The following runs, performed with PBEsol in GPAW, seek the share of In replaced by Ga that brings the formation energy of KIn3 (Fm-3m) to 0.05 eV/atom, with a tolerance of 0.01 eV/atom. Calculations are available only at the following settings: 0, 33.3, 66.7 and 100 %.

Starting at 0 %, the value obtained is -0.03 eV/atom. At the extreme setting used first, the value was too low. This leaves only the settings on one side to be tried. The run at 66.7 % gives 0.05 eV/atom. This is close enough to the target of 0.05 eV/atom to satisfy the tolerance. The search therefore ends, having required two runs.